At what pressure does the mean nearest-neighbour distance of TaCrMo2N4 (P3m1) come to 2.1470 Å, within 0.0010 Å? Calculations with MACE-MPA-0 in MACE provide the answer. I could run the calculations only at the following settings: 0, 3, 6 and 9 GPa.

A first run at 0 GPa resulted in 2.1505 Å. It is known that pressure usually brings the atoms closer together. Because the current value was too high, this pointed to 3 GPa as the next setting, and the run there gave 2.1443 Å. This search found no suitable setting. For the neighbouring settings 0 GPa and 3 GPa, the results lie on either side of 2.1470 Å, each outside the tolerance. I take 3 GPa, at 2.1443 Å, as the closest, and linear interpolation suggests about 1.7 GPa.